## Selecting one of the crystals that contain aluminium by formation energy

The aim is to find which of 9 crystals that contain aluminium has a formation energy of -0.694 eV/atom, to within 0.020 eV/atom. The formation energy is calculated for one candidate at a time with MACE-MPA-0 in MACE 0.3.16. The candidates and their volume per atom, as obtained in earlier calculations, are tabulated below.

| candidate | structure | volume per atom (Å³) |
|---|---|---|
| AlGa7As5N3 | Cm | 18.7 |
| AlGa5N6 | Cm | 11.5 |
| ScAlIn2N4 | I-4m2 | 11.6 |
| Ti2AlBiO6 | P4/mmm | 12.4 |
| AlGa7As7P | Cm | 23.3 |
| AlGaMo6 | Pm-3 | 15.4 |
| Al3GaInAs3P2 | Cm | 23.4 |
| AlGa3AsP3 | Amm2 | 21.5 |
| AlGa2In2As5 | P1 | 25.9 |

Among crystals that contain aluminium, a larger volume per atom has mostly gone with a higher formation energy in earlier results. This trend is used to choose which candidate to try. The first candidate is ScAlIn2N4, whose formation energy comes out at -0.554 eV/atom. With the value above the target, a candidate with a smaller volume per atom is needed, and AlGa5N6 (11.5 Å³) gives -0.689 eV/atom. This meets the target of -0.694 eV/atom to within tolerance, and the search among the crystals ends.